Worked exercise: setting the mean nearest-neighbour distance of BaO (NiAs type) through the biaxial strain in the (11-20) plane

For BaO (NiAs type), the question was which biaxial strain in the (11-20) plane would bring the mean nearest-neighbour distance to 2.670 Å, within 0.003 Å. Runs with PBEsol in VASP were made to settle it. Only -2.4, -1.6, -0.8 and 0 % were open to calculation, so the answer had to be chosen from among these values.

At 0 %, the first calculation gave 2.711 Å. The result so far was too high. Since stretching a crystal usually moves its atoms apart, the next run used -1.6 %, which gave 2.669 Å. With 2.669 Å at -1.6 %, the target of 2.670 Å was met after two runs.